Here we search 9 crystals that contain cadmium for a cohesive energy of 2.333 eV/atom. The tolerance is 0.030 eV/atom. We calculate one candidate after the other with RPA@HF in VASP. The crystal structures were relaxed beforehand with a different method, HSE06.

We do not need to calculate the mean atomic mass. It is known for all candidates:

| candidate | mean atomic mass (u) |
|---|---|
| CdSe (zinc blende) | 96 |
| MgCdS2 (P3m1) | 50 |
| CdS (rock salt) | 72 |
| MgCdS2 (P-4m2) | 50 |
| CdS (zinc blende) | 72 |
| AlCdAsS (R3m) | 62 |
| GaCdAsS (R3m) | 72 |
| MgCdSe2 (P-4m2) | 74 |
| CdCN2 (R-3m) | 38 |

Earlier results for crystals that contain cadmium link the two properties the opposite way: a higher mean atomic mass mostly comes with a lower cohesive energy. This holds for crystals that contain cadmium, and we use it to guide the choice.

1. First up is CdCN2, with a cohesive energy of 4.080 eV/atom.
2. We are above the target. So we look for a higher mean atomic mass. MgCdSe2, at 74 u, gives 2.850 eV/atom.
3. That is too high. So next we pick a crystal with a higher mean atomic mass: CdSe, at 96 u. It gives 2.325 eV/atom.

That is close enough to 2.333 eV/atom. This crystal is the one we wanted.